Which share of Se replaced by Te gives the wanted lattice parameter a for Bi2Sb2Se3S3 (R3m)

The task is to find the share of Se replaced by Te at which the lattice parameter a of Bi2Sb2Se3S3 (R3m) reaches 6.9890 Å, within 0.0100 Å. Calculations with PBE+D3(BJ) in VASP answer it. Settings are fixed in advance. They are 0, 16.7, 50, 83.3 and 100 %, and runs are possible at these only.

The first run is at 0 %. It gives 6.9557 Å. Run one sat at the edge of the available settings. It came out too low. The remaining candidates all lie on one side. Next is 16.7 %. Its value is 6.9894 Å.

That is close enough to 6.9890 Å. No further runs are needed. Between the runs, interpolation places exactly 6.9890 Å at roughly 16.5 %.